**Search over biaxial strain in the (110) plane for a target maximum zone-centre phonon frequency without LO shift in BeTe (zinc blende)**

At what biaxial strain in the (110) plane does the maximum zone-centre phonon frequency without LO shift of BeTe (zinc blende) come to 458 cm⁻¹, within 1 cm⁻¹? To answer this, we ran calculations with PBEsol in GPAW 26.7.0 at a sequence of settings. The calculations could only be carried out at 0, +1.2, +2.4 and +3.6 %, so the answer has to be read from these settings.

The first run, at 0 %, gave 473 cm⁻¹. After the first run, made at an extreme of the range, came out too high, the direction of the search was fixed, and the following run at +1.2 % produced 467 cm⁻¹.

Because the last step was too short, we took the next one further in the same direction, to +2.4 %, and obtained 460 cm⁻¹. The last step went in the right direction but not far enough, so we continued further to +3.6 %, which gave 454 cm⁻¹. The settings +2.4 % and +3.6 % are neighbours, and the target of 458 cm⁻¹ lies between their results, yet both miss it by more than the tolerance allows. The closest result came from +2.4 %, at 460 cm⁻¹, and a linear interpolation suggests the target would be reached at about +2.8 %.